Among 12 crystals that contain germanium, we look for one whose minimum direct gap comes to 1.35 eV within 0.20 eV, calculating the minimum direct gap with MS2 in GPAW 26.7.0 for one candidate after another. All structures had first been relaxed with r2SCAN, and the present calculations were carried out on these relaxed structures. For guidance we have the mean atomic mass of each candidate, which is known in advance and given in the following table.

| candidate | structure | mean atomic mass (u) |
|---|---|---|
| SiGeO4 | P321 | 27 |
| MgCu2GeTe4 | I-42m | 92 |
| GeTe | rock salt | 100 |
| CsGeIBr2 | Amm2 | 98 |
| Si3Ge5 | Cm | 56 |
| RbGeI3 | R3m | 108 |
| ZrSi2GeO8 | C2 | 29 |
| Si3Ge | C2/m | 39 |
| SiGe | Imm2 | 50 |
| NaGeI3 | R3m | 95 |
| SiGe5 | P3m1 | 65 |
| Ge3P4 | P-43m | 49 |

Earlier results for crystals that contain germanium show that those with a higher mean atomic mass mostly have a smaller minimum direct gap. This guides the choice among the candidates. We begin with CsGeIBr2, for which the calculation gives 0.94 eV. Since the result falls short of the target, we turn to a lower mean atomic mass and take MgCu2GeTe4, with 92 u, which gives 0.33 eV. The result for MgCu2GeTe4 has moved away from the target, against the rule of thumb, so the mean atomic mass cannot be all that counts. The search nevertheless goes on. To raise the result, a crystal with a lower mean atomic mass is chosen, namely SiGe5 at 65 u, and it yields 0.82 eV. The last two results, read as a straight line, place the target at a mean atomic mass of about 36 u. This points to Si3Ge, the nearest of the remaining candidates at 39 u, which gives 1.26 eV. That agrees with 1.35 eV within the tolerance, so this crystal is the one we were looking for.